Setting the longitudinal speed of sound of TiB2 (P6/mmm) by share of Ti replaced by Nb

At what share of Ti replaced by Nb does the longitudinal speed of sound of TiB2 (P6/mmm) reach 11.714 km/s, within 0.100 km/s? Calculations with PBEsol in VASP answer this. The choice of setting is limited to 0, 33.3, 66.7 and 100 %.

A first calculation at 100 % gives 9.303 km/s. The value from the first run is too low. That run used an extreme setting, so every remaining setting lies on one side. We try 66.7 % next and get 9.961 km/s. The step helped but fell short. Continuing to 33.3 % gives 10.676 km/s. The value is still short of the target, though moving the right way. The next run, at 0 %, gives 11.679 km/s. This is within the tolerance. The search ends.